Which of 9 crystals of space group P3m1 has a density of 3.6 g/cm³, within 0.4 g/cm³? We calculate the density with PET-OMAD-S in UPET 0.3.1, one candidate at a time. Before any calculation, we have the mean atomic mass of every candidate, as follows.

| candidate | mean atomic mass (u) |
|---|---|
| Al5GaP6 | 32.5 |
| InCuAu2Bi | 156.3 |
| TiW | 115.9 |
| Si7Ge | 33.7 |
| Zn3CdS4 | 54.6 |
| Sr2PH | 51.8 |
| Zn6Te2SeS3 | 68.6 |
| MgPbSe2 | 97.4 |
| ZnSiAsP | 49.8 |

Among crystals of space group P3m1, a higher mean atomic mass mostly goes with a higher density, as earlier results show. The search uses this relation to choose its candidates.

For Zn3CdS4, our first candidate, the calculation yields 4.4 g/cm³. We are above the target and move to ZnSiAsP, whose mean atomic mass of 49.8 u is lower. This gives 4.1 g/cm³. The value lies above the target. We therefore choose Si7Ge, with a lower mean atomic mass of 33.7 u, and obtain 2.8 g/cm³. After three runs, the search ends without a match. The results so far, together with the rule that guides the search, place the wanted crystal at a mean atomic mass between 33.7 u and 49.8 u, but none of the untried candidates falls in that range. The closest result belongs to ZnSiAsP, at 4.1 g/cm³.